Calculations with rev-vdW-DF2 in CP2K 2026.2 are used to determine the biaxial strain in the (0001) plane at which the maximum zone-centre phonon frequency without LO shift of WMoSe2S2 (P-6m2) equals 439.37 cm⁻¹, within 1.00 cm⁻¹. The settings at which a calculation may be performed are restricted to -3.6, -2.4, -1.2 and 0 %.

A starting value of 420.06 cm⁻¹ is obtained at 0 %. The first run was made at the extreme setting, and the value obtained is too low. Only settings on one side remain, so -1.2 % is taken next. It gives 426.86 cm⁻¹.

Drawing a straight line through the two most recent results places the target at about -3.4 %. The calculation is carried out at -3.6 %, the setting closest to this, giving 439.22 cm⁻¹. This value is accepted, as it lies within the tolerance of the target.

All runs described above are listed below in the order in which they were carried out.

```
strain (%)  max. phonon at Γ, no LO shift (cm⁻¹)
0                                         420.06
-1.2                                      426.86
-3.6                                      439.22
```